What biaxial strain in the (110) plane gives AlCu (P4/mmm) a Fermi velocity of 9.560 ×10⁵ m/s, within 0.030 ×10⁵ m/s? PBEsol calculations in SIESTA provide the answer. Calculations are available only at -2, -1, 0, +1 and +2 %.

The first run, at 0 %, gives 9.779 ×10⁵ m/s. This is too high, and one run does not show which way to go, so a second run follows at +1 %. It gives 9.870 ×10⁵ m/s.

By a straight line through the last two points the target lies at about −2.4 %. The run at −2 %, nearest to it, gives 9.292 ×10⁵ m/s. Through the last two results, a straight line meets the target at about −0.6 %, so the next run is at −1 %. It gives 9.563 ×10⁵ m/s. The result is within the tolerance, and no further run is needed.